# On the biaxial strain in the (001) plane required for a given minimum direct gap of MgH2 (Pbcn)

To find the biaxial strain in the (001) plane at which MgH2 (Pbcn) has a minimum direct gap of 3.95 eV (within 0.01 eV), I ran a series of vdW-DF-cx calculations in SIESTA. No settings other than -2, -1, 0, +1 and +2 % can be used for the runs.

At 0 %, the calculation gives 3.91 eV. This falls short of the target. To find out which direction raises it, a second run at +2 % was made, giving 3.83 eV. A straight line through the last two runs reaches the target at about −1.0 %. The nearest available setting is −1 %, which gave 3.95 eV. That is close enough to the target of 3.95 eV, and the search concludes after three runs.